**Pressure required for a target lattice parameter c in InAu (Cmmm)**

The task is to find the pressure at which the lattice parameter c of InAu (Cmmm) reaches 2.9253 Å, within 0.0020 Å. This is determined by calculations with PBE in VASP. Calculations are available only at the following settings: 0, 1.5, 3, 4.5 and 6 GPa.

The first run, at 0 GPa, gives 3.1983 Å.
Pressure usually shortens the lattice parameters, and the value so far is too high. The next run accordingly uses 1.5 GPa and yields 2.9459 Å.
Continuing in the same direction, a run at 4.5 GPa gives 2.9205 Å.
With the target between the values at 1.5 GPa and 4.5 GPa, the next setting is 3 GPa. The result is 2.9326 Å.
No setting satisfies the tolerance. The neighbouring settings 3 GPa and 4.5 GPa bracket the target of 2.9253 Å, and of these 4.5 GPa comes closest, with 2.9205 Å. Interpolating linearly between them places 2.9253 Å at about 3.9 GPa.